## Which pressure gives PtWSnSe6 (P3m1) the right mean nearest-neighbour distance

The question here is at which pressure the mean nearest-neighbour distance of PtWSnSe6 (P3m1) reaches 2.6034 Å, within 0.0005 Å. We'll answer it with rev-vdW-DF2 calculations in VASP. The runs are limited to 0, 0.5, 1 and 2 GPa, with nothing in between.

Starting at 0 GPa, we get 2.6062 Å. The value so far is too high, and we know that pressure usually brings the atoms closer together. That points us to 1 GPa, which gives 2.6012 Å.

If you draw a straight line through the last two points, it reaches the target near 0.56 GPa. So we go to 0.5 GPa, the closest available, and get 2.6036 Å. So we're within the tolerance, and that ends the search.

Putting all of those runs in one place, in order, gives the following table.

<table>
<tr><th>pressure (GPa)</th><th>mean nearest-neighbour distance (Å)</th></tr>
<tr><td>0</td><td>2.6062</td></tr>
<tr><td>1</td><td>2.6012</td></tr>
<tr><td>0.5</td><td>2.6036</td></tr>
</table>